I looked for the strain along [100] under uniaxial stress at which the density of Al2Ga2As3P (Cm) reaches 4.179 g/cm³, within 0.005 g/cm³, by calculating it with PBE+D4 in CP2K. Only -2, -1, 0, +1 and +2 % can be used as settings.

Starting at +2 %, I obtain 4.152 g/cm³.

The value so far is too low. Since stretching a crystal usually lowers its density, I moved to +1 %, which gave 4.177 g/cm³.

That is close enough to the target of 4.179 g/cm³, and no further runs were needed.